For La2SO2 (P-3m1), the biaxial strain in the (0001) plane is sought at which the minimum direct gap equals 3.838 eV within a tolerance of 0.006 eV. The calculations are done with rSCAN in Quantum ESPRESSO. The geometries used here come from a relaxation carried out beforehand with r2SCAN. A run may be performed at each of the settings 0, +1.5, +3 and +4.5 %, but at no other setting.

Starting at 0 %, the calculation gives 3.779 eV. The first run, at the extreme setting, gave a value that was too low, which leaves only one direction open. The run at +3 % comes next and yields 3.897 eV. A linear estimate from the last two results places the target at about +1.5 %. The closest setting available, +1.5 %, gives 3.840 eV. This result is acceptable within the tolerance, which ends the search.

A complete list of the runs, given in the order in which they were performed, is provided in the table below.

```
strain (%)	minimum direct gap (eV)
0	3.779
3	3.897
1.5	3.840
```